For TiNbGe2 (Cmmm), the Fermi velocity is to be brought to 4.160 ×10⁵ m/s, within 0.010 ×10⁵ m/s, by choosing the pressure. Calculations with PBE in CP2K at different settings settle the question. Here the available settings are 0, 2.5, 5, 7.5 and 10 GPa, and results exist for no others.

A first calculation at 5 GPa yields 4.239 ×10⁵ m/s. That lies above the target. To learn which way to move, we add a run at 10 GPa, which gives 4.356 ×10⁵ m/s. A linear estimate based on the last two runs gives about 1.6 GPa. The nearest possible setting, 2.5 GPa, yields 4.162 ×10⁵ m/s. That is close enough to the target, and the search is complete after three runs.